Using SevenNet with SevenNet-l3i5, we search for the share of Ge replaced by Si at which the formation energy of TiNiGe (Pnma) equals -0.7104 eV/atom, allowing 0.0080 eV/atom. Runs can be performed at 0, 25, 50, 75 and 100 %, but not at any intermediate setting.

At 100 %, the first result is -0.8751 eV/atom. Starting from an extreme setting, the first result came out too low. This leaves the settings on one side only, and the next run, with 75 %, yields -0.8326 eV/atom. A straight line through the last two runs reaches the target at about 3 %. The nearest available setting, 0 %, gives -0.7152 eV/atom. The result falls within the tolerance, and no further runs are needed.